**Which of the crystals of four elements has the wanted band gap**

The target is a band gap of 2.1 eV, with a tolerance of 0.1 eV, among 12 crystals of four elements. Each candidate is calculated separately with AM05+U in VASP 6.6.1. All geometries come from an earlier relaxation with r2SCAN.

The mean atomic mass is already known for every candidate and is listed below.

| candidate | structure | mean atomic mass (u) |
|---|---|---|
| Ba2NbFeO6 | P4/mmm | 51.94 |
| CaZnC2O6 | R-3 | 22.55 |
| La3Al2FeO9 | Cmmm | 44.70 |
| Zn3Cd2Se2S3 | R3m | 67.51 |
| Li3Fe3PdO8 | R-3m | 28.18 |
| CaMgC2O6 | R-3 | 18.44 |
| CaHgC2O6 | R-3 | 36.07 |
| CaMnC2O6 | R-3 | 21.50 |
| VCuBr2F | P2/m | 58.66 |
| Mg2ZnNiO4 | Pm | 29.58 |
| Mg4Zn3NiO8 | P3m1 | 30.00 |
| ZrTiAl4O10 | Amm2 | 25.44 |

For crystals of four elements, earlier results link a higher mean atomic mass to a smaller band gap in most cases. This is used to pick the next candidate.

I started with ZrTiAl4O10 and got a band gap of 3.6 eV. The result is above the target, so I moved to a crystal with a higher mean atomic mass, namely La3Al2FeO9 at 44.70 u. It gives 1.5 eV. Drawing a straight line through the last two results gives a mean atomic mass of roughly 39.20 u. The closest remaining match is CaHgC2O6 at 36.07 u, with a result of 2.1 eV. The value is acceptably close to 2.1 eV, which makes this crystal the answer.